We look for a formation energy of -1.56 eV/atom, within 0.05 eV/atom, among 11 crystals of space group P2/m that contain nitrogen. Each candidate is calculated separately. The method is PET-OMat-S, the program UPET 0.3.1.

We already have the mean nearest-neighbour distance for all candidates from earlier calculations. They are listed below.

| candidate | mean nearest-neighbour distance (Å) |
|---|---|
| Li4YNbN4 | 2.06 |
| CrMo3N4 | 2.12 |
| Y3Sc2InN6 | 2.33 |
| TiNb2CrN4 | 2.12 |
| Y6ScInN8 | 2.40 |
| Sc6AlInN8 | 2.21 |
| SrZn2N2 | 2.11 |
| Li4LaNbN4 | 2.05 |
| TaNbN2 | 2.15 |
| Li4ScNbN4 | 2.05 |
| GaAlN2 | 1.76 |

Earlier results hold a useful hint for crystals of space group P2/m that contain nitrogen. Those with a larger mean nearest-neighbour distance tend to have a lower formation energy. So the mean nearest-neighbour distance guides the search.

First we calculate Li4YNbN4. Its formation energy is -0.97 eV/atom. The value is above the target. Next comes Sc6AlInN8, whose mean nearest-neighbour distance is larger at 2.21 Å. The result is -1.55 eV/atom. This crystal meets the target of -1.56 eV/atom. The search ends after two runs.